Searching among crystals that contain ruthenium for a target formation energy

Which of 13 crystals that contain ruthenium has a formation energy of -0.283 eV/atom, within 0.070 eV/atom? To find out, the formation energy was calculated for one candidate after another with PBEsol in SIESTA.

The volume per atom of each candidate is already known from earlier calculations and is listed in the table below.

```
candidate           volume per atom (Å³)
TaRuSe4 (P2_1/c)                   19.38
Pd3Ru (Cu3Au type)                 14.18
VRuO4 (P2_1/c)                      9.09
LiRuSn4 (I4/mcm)                   20.59
LaRu2SbO6 (R3)                     11.91
AlCuRu (Imma)                      12.81
Al2NiRu (P4/mmm)                   12.62
MnCoPtRu (P4mm)                    12.84
RuWO4 (Cmmm)                       10.75
ScFe2RuO6 (R3)                     10.40
Al2RuN3 (Pmmn)                      8.88
RuSi2 (fluorite)                   15.01
ZnRuP2 (R3m)                       18.71
```

For crystals that contain ruthenium, earlier results suggest that a larger volume per atom usually goes with a higher formation energy. This trend helped to decide which candidate to try next.

1. First, ScFe2RuO6 was calculated, and the result is -1.844 eV/atom.
2. The value is below the target, so the next candidate has a larger volume per atom. This is ZnRuP2 (18.71 Å³), which gives 0.058 eV/atom.
3. The value is above the target, so the next candidate has a smaller volume per atom. This is RuSi2 (15.01 Å³), which gives -0.251 eV/atom.

This lies close enough to the target of -0.283 eV/atom, so the search ended with this crystal after three runs.